**Identifying a crystal with a required density among crystals that contain sulfur**

This section describes a search among 13 crystals that contain sulfur for a density of 3.56 g/cm³ (tolerance 0.10 g/cm³). Candidates were calculated sequentially with TM in VASP 6.6.1.

The candidates and their known mean atomic mass are as follows.

| candidate | mean atomic mass (u) |
|---|---|
| MgS (zinc blende) | 28.2 |
| InAgS2 (I-42d) | 71.7 |
| WS3 (ReO3 type) | 70.0 |
| TeS3 (R-3c) | 55.9 |
| Sc2AsS (R-3m) | 49.2 |
| Mg3CdS4 (P-43m) | 39.2 |
| LiInS2 (R-3m) | 46.5 |
| In2Se2S (Cm) | 83.9 |
| GeS2 (I-42d) | 45.6 |
| InAuS2 (I-42d) | 94.0 |
| MgCd3S4 (P-43m) | 61.2 |
| Ag2HgSnSe2S2 (Cm) | 94.6 |
| ZnS (zinc blende) | 48.7 |

Earlier results for crystals that contain sulfur show that those with a higher mean atomic mass mostly have a higher density, and this trend was used to guide the choice of candidates.

The first calculation, for GeS2, yields a density of 3.31 g/cm³. The value lies below the target. The next candidate, Sc2AsS, has a higher mean atomic mass of 49.2 u and yields 4.33 g/cm³. The value lies above the target. The next candidate, LiInS2, has a lower mean atomic mass of 46.5 u and yields 4.23 g/cm³. The search ended without success. Judging from the values already computed and from the rule by which candidates were chosen, a suitable crystal would have its mean atomic mass in the range 45.6 u to 46.5 u. No remaining candidate meets this condition. Of those calculated, GeS2 came closest, at 3.31 g/cm³.